# WO3 (P4/ncc): finding the biaxial strain in the (001) plane that gives a chosen band gap

At what biaxial strain in the (001) plane does the band gap of WO3 (P4/ncc) reach 0.87 eV, within 0.02 eV? Calculations with r2SCAN in VASP answer this question. Calculations can be run only at the settings 0, +1.2, +2.4 and +3.6 %.

At 0 %, the calculation yields 1.53 eV. The opening run sat at one end of the range of settings. Its value is too high. This leaves only the settings on one side. The search continues with +1.2 %, which yields 1.22 eV.

A straight line through the last two runs reaches the target at about +2.6 %. The nearest available setting is +2.4 %, and it gives 0.90 eV. The last step went the right way but not far enough. The next run, further on at +3.6 %, gives 0.86 eV. With this result the target is met within the tolerance. In total the search took four runs.

The runs discussed so far are summarised in the table below, in the sequence in which they were performed.

| strain (%) | band gap (eV) |
|---|---|
| 0 | 1.53 |
| 1.2 | 1.22 |
| 2.4 | 0.90 |
| 3.6 | 0.86 |